For Cu3Rh (Cmme), the pressure is varied until the lattice parameter b is within 0.003 Å of 4.390 Å. All runs use PBE in VASP. No runs are provided outside the set 0, 2, 4 and 6 GPa.

At 4 GPa, the first calculation yields 4.367 Å.

The current value is too low. Since pressure usually shortens the lattice parameters, the next setting is 2 GPa, which gives 4.389 Å. This is within the tolerance, and the search ends.